How the biaxial strain in the (001) plane controls the mean nearest-neighbour distance of Al2CoAg (P4/mmm)

For Al2CoAg (P4/mmm), where does the mean nearest-neighbour distance hit 2.542 Å, to within 0.001 Å, as we vary the biaxial strain in the (001) plane? We find out with PBEsol in GPAW 26.7.0. We're limited here, because the only settings available for a run are -3.6, -2.4, -1.2 and 0 %.

First we try 0 %. That gives 2.545 Å.

The value so far is too high, and since stretching a crystal usually moves its atoms apart, the next setting to try is -1.2 %, which gives 2.542 Å. That is within the tolerance of the target, so the search stops here.